## Dependence of the in-plane stress of Sn2SeS3 (P3m1) on biaxial strain in the (0001) plane

The question is at which biaxial strain in the (0001) plane the in-plane stress of Sn2SeS3 (P3m1) reaches −1.36 GPa, within 0.10 GPa. Calculations with optB88-vdW in CP2K answer it. Calculations are available only at -1, -0.5, +0.5 and +1 %, so the answer must be chosen from these settings.

A first calculation at −0.5 % yields −0.64 GPa. The value so far is too high. Since more stretching needs more tensile stress, the next run uses −1 %, which gives −1.32 GPa. The target of −1.36 GPa is thereby reached within the tolerance, after two runs in total.